The strain along [110] under uniaxial stress is sought at which AuRhPb4 (I422) has a density of 13.39 g/cm³ within 0.01 g/cm³. Each run is a PET-OMAD-S calculation in UPET. Calculations are available only at -1.6, -0.8, 0, +0.8 and +1.6 %.

At -1.6 %, the first result is 13.43 g/cm³. The current value is too high. It is known that stretching a crystal usually lowers its density, so the search moves to -0.8 % and obtains 13.40 g/cm³. The target 13.39 g/cm³ is met within the tolerance, which ends the search after two runs.